## Finding the pressure at which KScZr2O6 (Pmm2) reaches a chosen density

In this exercise we ask at which pressure the density of KScZr2O6 (Pmm2) reaches 4.7 g/cm³, within 0.1 g/cm³. We answer the question with PET-OMAD-S calculations in UPET. Only 0, 3, 6 and 12 GPa are available as settings for the runs, and any answer must be chosen from among them.

As a starting point we take 6 GPa, and the result is 4.5 g/cm³. Our current result is too low, and we know that pressure raises the density. This tells us which side of the range to search, and the next run, with 12 GPa, gives 4.7 g/cm³. This lies within the tolerance of the target, so the search ends here.